# Finding one of the crystals that contain vanadium with the wanted shear modulus

The question for this part of the work was which of 8 crystals that contain vanadium reaches a shear modulus of 135 GPa, within 6 GPa. We answered it with PBEsol calculations in the unnamed plane-wave code, one candidate after another. Earlier calculations have already given the volume per atom for every candidate, and these values are collected in the following table.

```
candidate    structure  volume per atom (Å³)
V2FeMo         Heusler                 12.62
ZrTi2VN4        P4/mmm                  9.86
VMn2Sn         Heusler                 13.10
V3CN2             Amm2                  9.21
Ti2VC2N           I4mm                  9.30
TiV2CN2          P-6m2                  8.95
LuScV2O8         I-4m2                 12.12
HfV2       cubic Laves                 15.67
```

For crystals that contain vanadium, previous results indicate that the shear modulus tends to be lower where the volume per atom is larger, and the choice of the next candidate followed this trend. Our starting point was TiV2CN2, for which the calculation gave 200 GPa. Since the value lay above the target, the next candidate was LuScV2O8, which has a larger volume per atom of 12.12 Å³, and its calculation returned 53 GPa. A straight line through the last two results puts the target at a volume per atom of about 10.35 Å³. Of the remaining candidates, ZrTi2VN4 comes nearest with 9.86 Å³, and it gave 177 GPa. After three runs, the search closes without finding the crystal it was looking for. The rule behind the search, applied to the results so far, calls for a volume per atom between 9.86 Å³ and 12.12 Å³, but no candidate that remains untried lies within those bounds. Of the crystals computed, ZrTi2VN4 came closest, with 177 GPa.